The task is to find, among 9 crystals that contain mercury, a crystal whose longitudinal speed of sound is 3.42 km/s, allowing a deviation of 0.05 km/s. We calculate the candidates one after another with Stillinger-Weber in LAMMPS 22 Jul 2025. For each candidate, the mean nearest-neighbour distance is known from earlier calculations and is shown below.

```
candidate	mean nearest-neighbour distance (Å)
Cd2HgSeS2 (Cm)	2.544
Zn3Hg2S5 (R3m)	2.385
ZnCd3HgS5 (Cm)	2.457
Zn2Cd3HgTe6 (P1)	2.701
Hg6Se5S (R3)	2.593
Hg2SeS (Pmn2_1)	2.561
Hg5Se2S3 (R3m)	2.559
Hg4TeS3 (P-4m2)	2.573
Zn3HgTe3S (Pmm2)	2.525
```

To choose among the candidates, we can draw on earlier results for crystals that contain mercury. In these, crystals with a larger mean nearest-neighbour distance mostly have a lower longitudinal speed of sound.

A first calculation is made for Cd2HgSeS2. The result is 4.11 km/s. The result exceeds the target. Following the rule of thumb, we move to a larger mean nearest-neighbour distance and calculate Hg6Se5S, whose mean nearest-neighbour distance is 2.593 Å. The result is 3.13 km/s. From a straight line through the last two results we estimate a mean nearest-neighbour distance of about 2.579 Å. The best match among the remaining crystals is Hg4TeS3 (2.573 Å), for which we find 3.28 km/s. A straight line through the last two results places the target at a mean nearest-neighbour distance of about 2.554 Å. Of the remaining candidates, Hg5Se2S3 comes nearest, with 2.559 Å, and it gives 3.37 km/s. With this result we have found the crystal we were looking for, and no further candidates need to be examined.